From 14 crystals that contain antimony, find one with a density of states near the Fermi level of 0.318 states/eV per atom, to within 0.040 states/eV per atom. Candidates are calculated singly with rSCAN in VASP 6.6.1. Earlier calculations give the following values of mean nearest-neighbour distance for the candidates.

| candidate | structure | mean nearest-neighbour distance (Å) |
|---|---|---|
| VWSb2 | P-6m2 | 2.72 |
| TiRuSb | half-Heusler | 2.65 |
| Ga3In2Sb4P | R3m | 2.61 |
| Al4SbAsN2 | P-42m | 2.10 |
| AlInSbN | R3m | 2.16 |
| CuSiSb2 | P4/mmm | 2.95 |
| In2B3Sb4P | R3m | 2.32 |
| NbWSb2 | P-6m2 | 2.75 |
| AlIn2Sb2N | I-4m2 | 2.47 |
| AlBSbAs | P3m1 | 2.33 |
| MnNi2Sb | Heusler | 2.61 |
| Ta6AlSb | Pm-3 | 2.67 |
| NiSb | rock salt | 2.61 |
| MnPd2Sb | Heusler | 2.79 |

Since earlier results for crystals that contain antimony mostly pair a larger mean nearest-neighbour distance with a higher density of states near the Fermi level, this trend directs the search.

1. For TiRuSb, the first candidate, the calculation gives 1.393 states/eV per atom.
2. The result lies above the target, so Al4SbAsN2, whose mean nearest-neighbour distance is smaller at 2.10 Å, is tried. It gives 0.224 states/eV per atom.
3. The straight line through the last two points meets the target at a mean nearest-neighbour distance near 2.14 Å. The candidate closest to this is AlInSbN (2.16 Å): 0.201 states/eV per atom.
4. Contrary to expectation, the value for AlInSbN lies further from the target. Clearly more than mean nearest-neighbour distance matters, so the search goes on. To bring the value up, In2B3Sb4P is taken next, since its mean nearest-neighbour distance is larger (2.32 Å). The result is 0.320 states/eV per atom.

Here the crystal meets the target of 0.318 states/eV per atom, and no further candidates need checking.